# Searching among crystals of space group Cm for a given volume per atom

Among 10 crystals of space group Cm, one is sought whose volume per atom equals 10.915 Å³ to within 0.700 Å³. Candidates are calculated one by one with PET-OMat-S in UPET 0.3.1. For all candidates, the mean atomic mass is known in advance. The values are as follows.

```
candidate      mean atomic mass (u)
Sc2Ga3BN6                      32.8
BaMg2Al2                       48.0
AlIn6As5P2                     82.3
TaNbSbAs2P                     96.1
In4NiAg6Au                    113.5
Mg3SnPb2Se3S3                  78.3
GeSn6C5                        70.4
Ga5Sb4As                       91.1
Cd12Te2Se9S                    97.8
Ti2Nb3MoN6                     46.2
```

In earlier results for crystals of space group Cm, the mean atomic mass and the volume per atom mostly rise together: a higher mean atomic mass comes with a larger volume per atom. The search uses this.

AlIn6As5P2 is calculated first and gives a volume per atom of 27.754 Å³. This is too high, so a crystal with a lower mean atomic mass is next: Sc2Ga3BN6, with 32.8 u. It gives 11.437 Å³. The target was 10.915 Å³. This crystal meets it within the tolerance, so the search stops here.